## Finding a crystal with a set effective hole mass among crystals that contain gallium

The search covers 10 crystals that contain gallium. Target: an effective hole mass of 0.8 mₑ, within 0.1 mₑ. Each candidate is calculated in turn, with r2SCAN in VASP. These calculations start from structures relaxed with PBEsol.

Each candidate has a minimum direct gap from earlier calculations. These are listed below.

```
candidate           minimum direct gap (eV)
Ga2HgSe2 (C2/m)                         1.6
AlGa4In2Sb7 (Imm2)                      0.4
AlGaSbP (R3m)                           0.9
Al2Ga3Sb3P2 (Imm2)                      0.7
Ga3AlN4 (R3m)                           2.6
Al2GaAs2P (Cm)                          1.9
Al3Ga2BN6 (Cm)                          3.6
Al4GaBi3O12 (R3)                        3.1
Al5GaN6 (P3m1)                          4.0
AlGa2AsP2 (I-4m2)                       1.8
```

For crystals that contain gallium, minimum direct gap and effective hole mass tend to rise together. Earlier results show a larger minimum direct gap mostly paired with a larger effective hole mass. This steers the choice. The opening candidate, Ga3AlN4, yields 0.5 mₑ. The result falls short of the target. So the search moves to a larger minimum direct gap, picking Al3Ga2BN6 (3.6 eV). The result is 0.7 mₑ. This is the crystal sought. The search ends.